# Determination of the pressure at which LaIr3 (R-3m) attains a given density

Calculations with LDA in VASP are used to determine the pressure at which the density of LaIr3 (R-3m) equals 16.967 g/cm³, within 0.050 g/cm³. Only a limited set of settings is available for the calculations, namely 0, 4, 8, 12 and 16 GPa.

The first run, at 0 GPa, gives 16.558 g/cm³. The next setting is fixed by the observation that pressure raises the density. As the present value is too low, the run is made at 4 GPa. It gives 16.851 g/cm³. As the previous step was correct in direction but short of the target, the next run is made at 12 GPa, giving 17.381 g/cm³. Since the target falls between the values obtained at 4 GPa and 12 GPa, an intermediate setting, 8 GPa, is chosen. The result is 17.124 g/cm³. The target 16.967 g/cm³ lies between the results for the neighbouring settings 4 GPa and 8 GPa, but neither result falls within the tolerance. The closest is obtained with 4 GPa, namely 16.851 g/cm³. A straight line between the two results reaches the target at about 5.7 GPa.